Which of 11 crystals that contain hafnium has a band gap of 3.91 eV, within 0.20 eV? The band gap is calculated with vdW-DF-cx in VASP, one candidate at a time. These calculations use structures that had already been relaxed with PBEsol. The mean atomic mass of every candidate is already known and is listed below.

```
candidate           structure  mean atomic mass (u)
HfWO5                    Amm2                  63.2
ZrHf2SiO8               I-4m2                  50.4
HfO2                   rutile                  70.2
Hf2Ti2VN5                Imm2                  57.4
HfNbMo2                  P2/m                 115.8
CaHfO3       cubic perovskite                  53.3
Sr2HfTiO6              P4/mmm                  49.8
ZrHf3Pb8                   Cm                 190.4
Hf3Rh3SiGe2               P-6                 113.1
ZrHfO4                   Cmmm                  55.6
ZrHfO4                   R-3m                  55.6
```

For crystals that contain hafnium, earlier results show that mean atomic mass and band gap mostly move in opposite directions: a higher mean atomic mass usually means a smaller band gap. The choice follows from this. For the first candidate, ZrHfO4 (R-3m), the calculation gives 3.49 eV. The result is below the target. We therefore turn to a crystal with a lower mean atomic mass, namely ZrHf2SiO8 (50.4 u), and obtain 4.26 eV. The value exceeds the target, which points to a crystal with a higher mean atomic mass. CaHfO3 has 53.3 u, and its calculation gives 3.72 eV. This is the crystal we were looking for, so the search ends here.